Screening of crystals that contain tin for a specified effective electron mass

To determine which of 10 crystals that contain tin has an effective electron mass of 0.245 mₑ (tolerance 0.010 mₑ), successive PBEsol calculations were performed in VASP 6.6.1, one candidate at a time.

For reference, the previously calculated band gap of each candidate is given in the table.

```
candidate          band gap (eV)
Sr3SnTe4 (Pm-3m)             0.7
GeSnO4 (P312)                2.4
MgSnO3 (P4mm)                1.3
SiSnS4 (I-4)                 2.1
Ga4SnO8 (C2/m)               2.1
Mg4Si3SnN8 (P3m1)            0.8
GeSnS2 (Pm)                  0.4
Ti3SnO8 (R-3)                1.7
Zr2GeSnO8 (I-42m)            2.5
KLaSn2O6 (P4/mmm)            1.5
```

In previous work on crystals that contain tin, crystals with a larger band gap were found for the most part to have a larger effective electron mass. This observation informed the order in which candidates were examined. The initial candidate was GeSnS2, whose effective electron mass came out at 0.196 mₑ. To raise the value, a candidate with a larger band gap was selected. Sr3SnTe4, with 0.7 eV, gave 0.114 mₑ. The result for Sr3SnTe4 moved away from the target, contrary to the rule of thumb, which indicates that the band gap is not the only factor. The search was nevertheless continued. Since the value was too low, Mg4Si3SnN8 was calculated next, its band gap of 0.8 eV being larger. The result was 0.237 mₑ. As the value lies within the tolerance, this is the crystal sought, found after three runs.